## Selecting among crystals that contain magnesium by bulk modulus

The aim is to find, among 8 crystals that contain magnesium, one whose bulk modulus equals 183.7 GPa within 1.0 GPa. Candidates are calculated one at a time with SG4, using VASP. For each candidate, the mean nearest-neighbour distance from earlier calculations is given below.

```
candidate   structure  mean nearest-neighbour distance (Å)
MgGa2O4        spinel                                 1.98
Mg2Al3GaO8       R-3m                                 1.93
MgAl2O4        spinel                                 1.92
MgAlGaO4         Imma                                 1.94
MgBe7C4         P-43m                                 1.91
MgGeN2          I-42d                                 1.92
Ca2MgO3         P-3m1                                 2.28
Mg2AlGa3O8       R-3m                                 1.95
```

For crystals that contain magnesium, earlier results indicate that the bulk modulus is mostly lower where the mean nearest-neighbour distance is larger. This trend guides the search.

The first candidate is MgGa2O4, with a calculated bulk modulus of 175.9 GPa. To raise the result, we select Mg2Al3GaO8, with a smaller mean nearest-neighbour distance of 1.93 Å. Its value is 188.3 GPa. The linear estimate from the last two results places the target near a mean nearest-neighbour distance of 1.95 Å. The closest remaining candidate is Mg2AlGa3O8, at 1.95 Å, which yields 179.6 GPa. The value is too low. We therefore turn to MgAlGaO4, whose mean nearest-neighbour distance is smaller at 1.94 Å, and obtain 184.2 GPa. The search is thus complete after four runs, with this crystal as the result.